Searching films with (010) faces for a chosen ionisation energy

The aim is to find, among 12 films with (010) faces, a crystal with an ionisation energy of 1.85 eV, allowing 0.10 eV. Calculations with PBE in the unnamed code are done for one candidate after another.

Earlier calculations provide the band gap for all of the candidates, summarised in the table that follows.

```
candidate,crystal structure,film,band gap (eV)
Al3InSb2P2(010),Cm,6.3 Å,0.38
AlGaInAs3(010),Imm2,10.4 Å,0.81
SrLiSbS3(010),P2_1/c,12.4 Å,1.06
YInB2N4(010),Cm,4.3 Å,0.64
AlGaB2N4(010),–,"10 Å, Ga at the surface",1.56
Ga4SbAs2P(010),Cm,8.2 Å,1.03
TiO2(010),Pbca,4.6 Å,3.36
Cs6InAs3(010),P2_1/m,12.9 Å,0.23
Y2Sc3AlN6(010),C2/m,9.7 Å,0.79
Al2GaAs2P(010),Cm,4.0 Å,1.94
Al2Ga3SbAs4(010),Imm2,8.3 Å,0.84
MgGeP2(010),Pna2_1,4.1 Å,1.59
```

For films with (010) faces, earlier results indicate that the ionisation energy is mostly higher where the band gap is larger. This relation helps in choosing which candidate to try. We begin with TiO2(010), for which the calculation gives 8.07 eV. Since the value is too high, we move to a crystal with a smaller band gap, namely Cs6InAs3(010) at 0.23 eV. Its result is 1.86 eV. Since this result falls within the tolerance, this is the crystal that was sought, found after two runs.